We look among 14 germanium vacancies for a defect formation energy of 7.1 eV, within 0.4 eV. The defect formation energy is computed for a single candidate at a time, using PBEsol in VASP 6.6.1.

The outward shift of the neighbours of every candidate is already known from earlier calculations. Here they are.

| candidate | crystal structure | defect | mean outward shift of neighbours (Å) |
|---|---|---|---|
| Pt2SiGe | Pmma | Ge vacancy, cell of 31 atoms | -0.03 |
| Si3Ge2SnN8 | Pm | Ge vacancy (site 2 of 2), cell of 27 atoms | 0.20 |
| GeSb2Te4 | – | Ge vacancy, sheet, cell of 27 atoms | -0.29 |
| SiGe2SnO8 | Immm | Ge vacancy, cell of 35 atoms | 0.10 |
| GeSb2Se4 | R-3m | Ge vacancy, cell of 27 atoms | -0.06 |
| GeO2 | P3_121 | Ge vacancy, cell of 26 atoms | -0.21 |
| Ge2SiN4 | P2_1/m | Ge vacancy (site 1 of 2), cell of 27 atoms | 0.07 |
| HfTiGe2O8 | Immm | Ge vacancy, cell of 35 atoms | 0.21 |
| MgGeO3 | R32 | Ge vacancy, cell of 39 atoms | 0.20 |
| Si2GeN4 | Imma | Ge vacancy, cell of 27 atoms | 0.09 |
| HfSiGe2O8 | Cmmm | Ge vacancy, cell of 23 atoms | 0.15 |
| LiPd2Ge | Heusler | Ge vacancy, cell of 31 atoms | 0.00 |
| ZnGeP2 | I-42d | Ge vacancy, cell of 31 atoms | -0.22 |
| SiGe5N8 | R-3m | Ge vacancy (6-fold site), cell of 27 atoms | 0.14 |

For germanium vacancies, earlier results point one way. When the outward shift of the neighbours is larger, the defect formation energy is mostly higher too. That helps decide which candidate to try.

The Ge vacancy in SiGe5N8 comes first. It gives 7.6 eV.

To bring the value down, we need a smaller outward shift of the neighbours. The Ge vacancy in SiGe2SnO8 has 0.10 Å and gives 11.3 eV.

The result for the Ge vacancy in SiGe2SnO8 moved away from the target, against the rule of thumb. So the outward shift of the neighbours is not all that counts. The search goes on. To bring the value down, we need a smaller outward shift of the neighbours. The Ge vacancy in GeSb2Se4 has -0.06 Å and gives 1.0 eV.

Fitting a straight line to the last two results gives an outward shift of the neighbours of about 0.03 Å. So the Ge vacancy in LiPd2Ge is next, at 0.00 Å. Its result is 2.4 eV.

To bring the value up, we need a larger outward shift of the neighbours. The Ge vacancy in Si2GeN4 has 0.09 Å and gives 7.1 eV.

This crystal is the one that was sought, and the search stops.